This section follows a search among 13 crystals that contain cadmium for an elastic constant C13 of 31 GPa, within 3 GPa, in which the candidates are calculated one at a time with SevenNet-0 in SevenNet 0.13.0.

Previous calculations have already established the mean nearest-neighbour distance of the candidates, and these values are listed here.

| candidate | structure | mean nearest-neighbour distance (Å) |
|---|---|---|
| Mg2Cd3SeS4 | R3m | 2.522 |
| HfCdN2 | P3m1 | 2.183 |
| ZnCd2HgSe4 | P3m1 | 2.619 |
| ZnCdO2 | P-4m2 | 2.072 |
| Mg5Cd3S8 | P-4 | 2.485 |
| Zn2Cd2SeS3 | P3m1 | 2.440 |
| Cd4SiGeO8 | I-4 | 1.867 |
| CaLi4CdSi2 | R-3m | 2.693 |
| Cd2AsCl | P3m1 | 2.645 |
| Zn3CdSeS3 | R3m | 2.414 |
| Ba3CdSb2O9 | P-3m1 | 2.212 |
| In2Cd3O6 | R3m | 2.194 |
| CdGeAs2 | I-42d | 2.536 |

Earlier results for crystals that contain cadmium show that those with a larger mean nearest-neighbour distance mostly have a lower elastic constant C13. This guides the choice among the candidates. We begin with ZnCdO2, for which the calculation gives 104 GPa. This is too high, so a crystal with a larger mean nearest-neighbour distance comes next: CaLi4CdSi2, whose mean nearest-neighbour distance is 2.693 Å. It gives 11 GPa. A linear estimate through the last two points gives a mean nearest-neighbour distance of about 2.559 Å for the target. The remaining candidate closest to this is CdGeAs2, with 2.536 Å, and the calculation gives 42 GPa. Joining the last two results by a straight line suggests a mean nearest-neighbour distance of about 2.592 Å for the target. Among the crystals not yet calculated, ZnCd2HgSe4, with 2.619 Å, lies nearest, and its result is 32 GPa. This meets the target 31 GPa within the tolerance, and the search among the crystals concludes after four runs.